The aim here is to find the biaxial strain in the (0001) plane at which TaSiC2 (P3m1) attains a density of 7.462 g/cm³, to within 0.010 g/cm³. The answer comes from calculations with MACE-MPA-0, run in MACE. Within this study, a crystal can be computed at 0, +1.5, +3 and +4.5 % only.

The search begins at 0 %, where the result is 7.697 g/cm³. It is well established that stretching a crystal usually lowers its density. As the current result was too high, the setting +3 % was the sensible next choice, and it returned 7.521 g/cm³. A straight line through the last two runs reaches the target at about +4.0 %. The nearest available setting is +4.5 %, which gives 7.466 g/cm³. With this result inside the tolerance, the search is complete after three runs.